# Screening crystals that contain hafnium by formation energy

Which of 13 crystals that contain hafnium has a formation energy of -0.4114 eV/atom, within 0.1000 eV/atom? The formation energy is calculated one candidate at a time with PBE in VASP.

For each candidate, the mean atomic mass is known in advance. The values are:

```
candidate	structure	mean atomic mass (u)
Hf6Co15Ni8	Fm-3m	84
Hf5Ta3Si8	Pmm2	104
Hf2Si4SnPbO16	Imm2	44
HfZn2PbO6	R3	61
HfTiS4	I-4m2	59
ZrHfO4	Pban	56
ZrHfGe2O8	Pmmm	45
ZrHfSi4Sn2O16	P-4m2	36
HfSi4C5	Cm	35
ZrHfCu2Si4	P4mm	64
Zr2HfSe6	Immm	93
HfSi3O8	P-4	33
HfGeSn2O8	Cm	51
```

For crystals that contain hafnium, a higher mean atomic mass mostly goes with a higher formation energy. The choice of candidate follows this. The search begins with HfGeSn2O8. The calculated formation energy is -2.0345 eV/atom. The result falls short of the target. We move to Zr2HfSe6, with a higher mean atomic mass of 93 u, and get -0.9996 eV/atom. This is too low. A crystal with a higher mean atomic mass is next: Hf5Ta3Si8, with 104 u. It gives -0.3599 eV/atom. This crystal is the one that was looked for.